Runs with PBEsol in the unnamed plane-wave code are used to find the biaxial strain in the (010) plane that brings the density of Nb3CrN4 (Imm2) to 8.21 g/cm³, within 0.01 g/cm³. Calculations are available only at -1.5, -1, -0.5 and 0 %.

Starting at 0 %, the value is 8.01 g/cm³. The value so far is too low. Since stretching a crystal usually lowers its density, the next setting is -1 %, which gives 8.14 g/cm³. The last two runs, joined by a straight line, point to about -1.54 %. At -1.5 %, the nearest available setting, the value is 8.21 g/cm³. The search therefore ends, since the result is within the tolerance.